**Searching crystals that contain magnesium for a crystal with the effective electron mass I need**

The aim is to find, among 10 crystals that contain magnesium, a crystal whose effective electron mass is 0.33 mₑ to within 0.01 mₑ. Each candidate is calculated in turn with PBE using GPAW.

For each candidate, the band gap is known from previous calculations and is shown below.

```
candidate           structure  band gap (eV)
MgZn2Ge3O6               P3m1          0.468
KMgF3        cubic perovskite          6.968
MgZn3Cd2O6                 C2          0.554
MgF2                 fluorite          6.182
MgZn2CdS4                  Pm          1.850
MgZnSe2                Pmc2_1          1.808
Mg2Cd3Te4S                 Cm          1.123
Mg3ZnGe4O12                C2          2.306
Mg3ZnCdO5                P2/m          2.047
MgZn2Se2S               I-4m2          1.802
```

Among crystals that contain magnesium, earlier results indicate that a larger band gap usually goes with a larger effective electron mass. That trend is used to guide the search.

MgZn2CdS4 was calculated first and gives an effective electron mass of 0.18 mₑ.

That is too low, so the next candidate should have a band gap that is larger: Mg3ZnGe4O12, with 2.306 eV. It gives 0.33 mₑ.

Since this meets the target value 0.33 mₑ, the search is finished.